Goal: an electron affinity of 4.326 eV (within 0.010 eV) for Bi2TeSe2 (single layer), to be reached by adjusting the share of Bi replaced by Sb. All runs used PBE0@PBE in GPAW. Structures used here came from an earlier relaxation with PBE. The runs were limited to 0, 25, 50, 75 and 100 %. No other settings were possible.

The series began at 75 %, with a result of 4.358 eV.

Too high. With only one point the direction was not known, so a second run followed at 25 %, giving 4.397 eV.

Stepping the wrong way had made things worse, so 100 %, on the opposite side, was tried next and gave 4.306 eV.

The search ended without a match. The target, 4.326 eV, lay between the results for 75 % and 100 %, two neighbouring settings, yet both missed it by more than the tolerance. 100 % came closest at 4.306 eV. Linear interpolation put the target at roughly 90 %.

Runs, in the order made:

| share replaced (%) | electron affinity (eV) |
|---|---|
| 75 | 4.358 |
| 25 | 4.397 |
| 100 | 4.306 |